It was to be found at which share of Sb replaced by Bi the density of states near the Fermi level of Ga3InSb3P (R3m) comes to 0.091 states/eV per atom, within 0.006 states/eV per atom. For this, calculations were run with PBE in Quantum ESPRESSO. No runs can be made at settings other than 0, 33.3, 66.7 and 100 %.

At 66.7 %, the first run gave 0.129 states/eV per atom. Too high a value was obtained, and one run does not show which way to go. A second run at 0 % gave 0.056 states/eV per atom. By a linear estimate through the last two runs, about 32 % would be needed. At 33.3 %, the nearest setting available, 0.088 states/eV per atom was obtained. At 33.3 %, the value of 0.088 states/eV per atom meets the target. The search took three runs.